## Search over pressure for a target lattice parameter c of KSi2BO6 (P2_12_12_1)

This search looks for the pressure at which KSi2BO6 (P2_12_12_1) reaches a lattice parameter c of 10.207 Å, within 0.009 Å. I ran the calculations with PET-OMAD-S+D3(BJ) in UPET. In this setup, runs are possible only at 0, 1.5, 3 and 4.5 GPa.

I began with a run at 0 GPa, which gave 10.389 Å. The last value was too high. Because pressure usually shortens the lattice parameters, I chose 3 GPa for the next run, and it gave 10.259 Å. A straight line through the last two runs reaches the target at about 4.2 GPa. The nearest available setting is 4.5 GPa, which gave 10.204 Å. The result lies within the tolerance of the target, so no further runs are needed.